**Screening of crystals of space group Cm for a chosen transverse speed of sound**

The aim is to identify, among 12 crystals of space group Cm, one with a transverse speed of sound of 3.97 km/s (within 0.06 km/s), calculating candidates one after another with PET-MAD-S 1.6 in UPET 0.3.1. From earlier calculations, the volume per atom is already known for every candidate. These values are collected below.

| candidate | volume per atom (Å³) |
|---|---|
| AlGaIn4P6 | 23.8 |
| AlGa2In3Sb6 | 32.0 |
| Al6As5P | 22.5 |
| Ti2WMoO8 | 12.2 |
| AlGaIn4As6 | 26.5 |
| Cs3KSe6 | 37.4 |
| Ga5SbAs3P | 23.4 |
| Zr3Hf3CN5 | 11.9 |
| AlIn4Sb2As3 | 29.6 |
| Al3Ga2InAs3P3 | 22.4 |
| AlGaIn4Sb6 | 33.0 |
| ZnCd4SeS4 | 24.7 |

Among crystals of space group Cm, a larger volume per atom has mostly gone with a lower transverse speed of sound in earlier results, and the choice of candidates follows this trend.

The search opens with AlIn4Sb2As3, whose transverse speed of sound comes out at 2.18 km/s. Below target. Next is Zr3Hf3CN5, chosen for its smaller volume per atom (11.9 Å³), with the result 3.96 km/s. This matches 3.97 km/s within the tolerance, and the search ends with this crystal.